Which of 15 crystals of space group Cm has a minimum direct gap of 0.440 eV, within 0.090 eV? We calculate the minimum direct gap with LDA in GPAW, one candidate at a time. The atomic positions and cells were first relaxed with PBEsol. For every candidate, we already know the mean atomic mass:

| candidate | mean atomic mass (u) |
|---|---|
| AlGa4BN6 | 33.4 |
| Al4Ga3As5P2 | 53.8 |
| Al3GaO6 | 24.7 |
| CdSiO3 | 37.7 |
| AlIn5As2P4 | 72.9 |
| Pb4TeSe2S | 143.3 |
| Zn3SnO4 | 47.4 |
| Cs2RbKS6 | 58.3 |
| Al3In3As5P | 69.2 |
| Sc3GaInN5 | 38.9 |
| AlGaIn2S6 | 51.9 |
| Cd5PbTeSe5 | 107.6 |
| Ba2SrTi3O9 | 43.3 |
| AlIn4As2P3 | 72.9 |
| In2SiGeO7 | 40.2 |

For crystals of space group Cm, a higher mean atomic mass mostly means a smaller minimum direct gap. We use this to choose the next candidate.

We calculate AlGaIn2S6 first. It gives 1.412 eV.

Since the result is too high, we choose a crystal with a higher mean atomic mass. This is AlIn5As2P4, at 72.9 u. Its result is 0.473 eV.

The result is within the tolerance of the target. We have found the crystal.